Matching a wanted ionisation energy within films that contain zinc

This section looks for an ionisation energy of 8.18 eV, within 0.05 eV, among 9 films that contain zinc. We compute the ionisation energy of each candidate separately, with PBEsol+D3 in SIESTA. The band gap of each candidate is known from earlier calculations. The values are listed below.

| candidate | crystal structure | film | band gap (eV) |
|---|---|---|---|
| Zn2TeSe(10-10) | – | 7 Å, Se at the surface | 2.1 |
| ZnF2(110) | rutile | 13.6 Å | 3.4 |
| ZnHg2Te3(010) | Imm2 | 13.8 Å | 0.9 |
| ZnS(110) | zinc blende | 9.6 Å | 2.7 |
| K2Zn6O7(100) | P4_2/mnm | 10.8 Å | 1.2 |
| Zn3Te2Se(11-20) | P3m1 | 8.5 Å | 1.9 |
| ZnTe(10-10) | – | 7 Å, Te at the surface | 1.9 |
| MgZnSe2(11-20) | R3m | 4.1 Å | 2.9 |
| Zn2CdO3(100) | Cmc2_1 | 10.1 Å | 1.1 |

Earlier work on films that contain zinc shows a trend. A larger band gap mostly comes with a higher ionisation energy. The next candidate is chosen with this in mind. Zn2TeSe(10-10) is calculated first. It gives 5.80 eV. This is too low. So a crystal with a larger band gap is next: ZnF2(110), with a band gap of 3.4 eV. It gives 8.16 eV. This meets the target of 8.18 eV, so the search ends here.